Can one of 12 crystals of two elements reach a band gap of 2.253 eV? A match within 0.300 eV counts. We test candidates one after another with HSE06, run in the unnamed plane-wave code. The atom positions and cell shapes come from an earlier relaxation with r2SCAN+rVV10.

One property is known from the start: the mean atomic mass. The table lists it for every candidate.

<table>
<tr><th>candidate</th><th>structure</th><th>mean atomic mass (u)</th></tr>
<tr><td>Sn2Te</td><td>Cmcm</td><td>121.7</td></tr>
<tr><td>CO2</td><td>Cmce</td><td>14.7</td></tr>
<tr><td>HfS2</td><td>R-3m</td><td>80.9</td></tr>
<tr><td>CaO</td><td>rock salt</td><td>28.0</td></tr>
<tr><td>PbO</td><td>Pbcm</td><td>111.6</td></tr>
<tr><td>SnO</td><td>Pmn2_1</td><td>67.4</td></tr>
<tr><td>MgC2</td><td>rutile</td><td>16.1</td></tr>
<tr><td>MoSe2</td><td>P-6m2</td><td>84.6</td></tr>
<tr><td>Se2C</td><td>P4_2/mnm</td><td>56.7</td></tr>
<tr><td>CO2</td><td>R-3c</td><td>14.7</td></tr>
<tr><td>WSe3</td><td>Cmcm</td><td>105.2</td></tr>
<tr><td>MoSe2</td><td>Pa-3</td><td>84.6</td></tr>
</table>

A rule of thumb guides the next pick. In earlier results for crystals of two elements, those with a higher mean atomic mass mostly have a smaller band gap.

We start with CaO. The result is 5.311 eV. To bring the value down, we need a higher mean atomic mass. SnO has 67.4 u and gives 2.077 eV. So the search has found its crystal. It took two runs.